We searched 12 crystals of space group P4/mmm for one with a phonon-limited resistivity at 300 K of 61.30 μΩ cm (within 0.70 μΩ cm). Candidates were calculated one after another with PBEsol in the unnamed plane-wave code.

Values of Drude plasma energy for all candidates were available from earlier calculations:

| candidate | Drude plasma energy (eV) |
|---|---|
| TiGaRu2 | 4.988 |
| NbPtRh2 | 4.857 |
| InNiAu2 | 5.873 |
| Al2CuRh3 | 4.946 |
| TaW2Mo3 | 7.291 |
| ZrHfCN | 6.252 |
| HfNbC2 | 6.080 |
| InNiCu2 | 6.590 |
| Pt3Ir | 7.274 |
| Y3Zn2Ag | 3.176 |
| TaCo2Rh | 4.627 |
| Ti2GaMo | 4.233 |

The choice followed earlier results for crystals of space group P4/mmm, in which a higher Drude plasma energy was mostly accompanied by a lower phonon-limited resistivity at 300 K. A first calculation for TaCo2Rh gave 11.01 μΩ cm. Too low. The next candidate, Y3Zn2Ag, had a lower Drude plasma energy of 3.176 eV and came out at 61.01 μΩ cm. The result was within the tolerance, and the search ended with this crystal.